Calculations with PBEsol in VASP, one candidate at a time, are to find which of 12 gold-doped crystals has a substitution energy of 1.1 eV within 0.1 eV. For each candidate the distance to the site's neighbours is known from earlier calculations and appears in the following table.

| candidate | crystal structure | defect | mean distance to neighbours (Å) |
|---|---|---|---|
| LiAl | I4_1/amd | Au-doped, −0.75% biaxial strain in the (001) plane, cell of 32 atoms | 2.71 |
| NiO | R-3m | Au-doped, cell of 28 atoms | 2.34 |
| Zr2Cu | I4/mmm | Au-doped, cell of 27 atoms | 2.98 |
| PtRhW6 | P4/mmm | Au-doped, cell of 32 atoms | 2.81 |
| TaCo4Mo | F-43m | Au-doped, cell of 24 atoms | 2.45 |
| BaPd2 | cubic Laves | Au-doped, cell of 24 atoms | 2.80 |
| TiAg | P4/nmm | Au-doped, cell of 32 atoms | 2.88 |
| MgZnCdO3 | P2_1/m | Au-doped, cell of 24 atoms | 2.37 |
| MgCu2 | R-3m | Au-doped, −1.5% biaxial strain in the (111) plane, cell of 24 atoms | 2.87 |
| Fe2CuO4 | spinel | Au-doped, cell of 28 atoms | 2.11 |
| TiPd2 | I4/mmm | Au-doped, cell of 27 atoms | 2.89 |
| BeTeO4 | I-4 | Au-doped, cell of 30 atoms | 2.07 |

Since earlier results for gold-doped crystals mostly pair a larger distance to the site's neighbours with a lower substitution energy, the search is steered accordingly. First, Au-doped MgZnCdO3 is calculated, giving 3.1 eV. Since the result is too high, Au-doped LiAl is taken next, with its larger distance to the site's neighbours of 2.71 Å. It gives -0.4 eV. This result is too low, so a crystal with a smaller distance to the site's neighbours is taken next: Au-doped TaCo4Mo, with a distance to the site's neighbours of 2.45 Å. It gives 1.2 eV. The crystal sought is thus found, its value meeting the target of 1.1 eV within the tolerance.